## Finding the biaxial strain in the (0001) plane at which ScGe2BiTe5 (P3m1) reaches a target density

In this protocol the biaxial strain in the (0001) plane is varied until the density of ScGe2BiTe5 (P3m1), calculated with r2SCAN+rVV10 in VASP 6.6.1, matches 6.703 g/cm³ within 0.010 g/cm³. Runs are available at -3, -2, -1 and 0 % and at no other setting.

Starting at 0 %, we obtain 6.450 g/cm³. As the current result is too low and stretching a crystal usually lowers its density, the search continues on the side this indicates, with -2 %. That run gives 6.615 g/cm³. Fitting a straight line to the last two results suggests a setting of about -3.1 %. The run at -3 %, which is closest to this estimate, gives 6.702 g/cm³. That is close enough to the target, so the search stops at this point, having taken three runs.